The aim of this search is to find the biaxial strain in the (100) plane at which the mean nearest-neighbour distance of Y2Al2SiGe (C2/m) reaches 2.704 Å, within 0.005 Å. Each run is a PET-OMAD-S calculation in UPET. Only the settings -1.5, 0, +1.5 and +3 % can be computed.

At 0 %, the first calculation gives 2.736 Å.

Because stretching a crystal usually moves its atoms apart, and the value so far is too high, the workflow moves to -1.5 %. This run gives 2.705 Å. That is close enough to the target of 2.704 Å, and the search stops after two runs.